The aim is to find the strain along [001] under uniaxial stress at which AlIn2SbAs2 (Imm2) has a minimum direct gap of 0.451 eV (tolerance 0.009 eV). Calculations were run with r2SCAN in VASP. The available settings are limited to -1.2, 0, +1.2 and +2.4 %.

At 0 %, the starting point, the result is 0.399 eV. Being too low, the first result leaves the direction open. A second run at -1.2 % returns 0.453 eV. This is within the tolerance of the target, so the search ends here.